Calculations with GPAW 26.7.0 at the PBE level were used to find the strain along [0001] under uniaxial stress for which the volume per atom of ZnS (P6_3mc) lies within 0.040 Å³ of 20.537 Å³. I could run the calculations only at the following settings: 0, +1.5, +3 and +4.5 %.

The starting point was 0 %, where the value came out as 20.130 Å³. It is known that stretching a crystal usually gives it more volume. Because the current value was too low, this pointed to +1.5 % as the next setting, and the run there gave 20.294 Å³. Going further in the same direction, to +4.5 %, gave 20.642 Å³. A linear estimate from the last two results puts the target near +3.6 %. I used the closest available setting, +3 %, which gave 20.464 Å³. This search found no suitable setting. For the neighbouring settings +3 % and +4.5 %, the results lie on either side of 20.537 Å³, each outside the tolerance. I take +3 %, at 20.464 Å³, as the closest, and linear interpolation suggests about +3.6 %.